For FeNiPt (P3m1), a density of states near the Fermi level of 0.74 states/eV per atom is targeted, with a tolerance of 0.01 states/eV per atom. The biaxial strain in the (0001) plane is varied, and each setting is calculated with r2SCAN in VASP. The structures were not relaxed at the level used here. They were relaxed beforehand with PBEsol. The search is restricted to -2, -1, 0, +1 and +2 %, since runs are possible at these settings alone.

Starting at +2 %, the calculation returns 0.83 states/eV per atom. The first run was made at an extreme setting. Its result was too high. This left only the settings on one side as candidates. The next choice was 0 %, which gave 0.76 states/eV per atom. Following a straight line through the two latest results, the target should lie near -0.6 %. The run is made at -1 % and yields 0.74 states/eV per atom. This result lies within the tolerance, so the search ends here.